## Screening crystals of three elements by maximum zone-centre phonon frequency without LO shift

Question: which of the 8 crystals of three elements reaches a maximum zone-centre phonon frequency without LO shift of 253 cm⁻¹, within 10 cm⁻¹? It is answered by calculating one candidate at a time with WC in SIESTA. Given data: the bulk modulus of every candidate, taken from earlier calculations.

```
candidate	structure	bulk modulus (GPa)
YIn2N3	P-3m1	172.6
CaMg2Bi2	P-3m1	38.6
Hg2SeS	P3m1	55.1
Mg3SO2	P-3m1	115.7
Zn3CdO4	Amm2	137.8
MgAuF3	cubic perovskite	93.3
MgHgSe2	P3m1	48.4
RbTlTe2	P6_3/mmc	26.6
```

Earlier results for crystals of three elements show that those with a higher bulk modulus mostly have a higher maximum zone-centre phonon frequency without LO shift. This guides the choice of the next candidate.

1. The first candidate is RbTlTe2, with a maximum zone-centre phonon frequency without LO shift of 123 cm⁻¹.
2. That is too low, so a crystal with a higher bulk modulus comes next: Hg2SeS, with a bulk modulus of 55.1 GPa. It gives 255 cm⁻¹.

That matches the target of 253 cm⁻¹, and the search stops after two runs.